Target: an in-plane stress of -4.666 GPa for Al2GaInN4 (Pm), within 0.900 GPa. Variable: biaxial strain in the (010) plane. Method: PET-MAD-S 1.6 in UPET 0.3.1. The available settings are limited to -2.4, -1.2, +1.2 and +2.4 %.

At +1.2 % the result is 4.521 GPa. The last result was too high. Given that more stretching needs more tensile stress, -2.4 % is chosen next. It yields -8.944 GPa. From a straight line through the two latest results, the target is expected near -1.3 %. At -1.2 %, the nearest setting available, the result is -4.481 GPa. The target was -4.666 GPa. This result is within tolerance, and the search stops here.